**Matching a target band gap within crystals of space group Cmcm**

Using PBE+rVV10L in VASP, we calculate the band gap of 13 crystals of space group Cmcm one by one until one reaches 2.30 eV within 0.09 eV. A relaxation with PBEsol precedes these calculations and fixes the structures. The known mean atomic mass of all candidates appears in the table below.

| candidate | mean atomic mass (u) |
|---|---|
| RbAg2I3 | 113.7 |
| Cr2WB3 | 53.4 |
| CsAuO2 | 90.5 |
| TlAg2I3 | 133.5 |
| CsCu2Br3 | 83.3 |
| CsAg2I3 | 121.6 |
| CaSi | 34.1 |
| CsCu2F3 | 52.8 |
| CsCu2I3 | 106.8 |
| MgZr2O5 | 35.8 |
| KAuO2 | 67.0 |
| KAg2I3 | 105.9 |
| CsCu2Cl3 | 61.1 |

Among crystals of space group Cmcm, a higher mean atomic mass mostly goes with a larger band gap, according to earlier results. The search uses this to pick the next candidate.

1. We begin with Cr2WB3, which gives 0.00 eV.
2. The value falls short, so we move to CsAg2I3, with a higher mean atomic mass of 121.6 u. It returns 2.26 eV.

This crystal meets 2.30 eV, and the search concludes.